### Adjusting the share of Mo replaced by Fe to bring Mo (bcc) to a target density of states near the Fermi level

At what share of Mo replaced by Fe does the density of states near the Fermi level of Mo (bcc) reach 0.680 states/eV per atom, within 0.005 states/eV per atom? To be settled by PBE calculations in VASP. We are restricted to 0, 3.12, 6.25 and 12.5 %. Any other setting cannot be run.

First run at 6.25 %: 0.704 states/eV per atom. Too high so far, and one run does not show which way to move. Second run at 0 %: 0.664 states/eV per atom. From a linear estimate the target lies at about 2.5 %. The run at 3.12 %, as near as is available, gives 0.677 states/eV per atom. This is close enough to 0.680 states/eV per atom, so the search ends here, after three runs.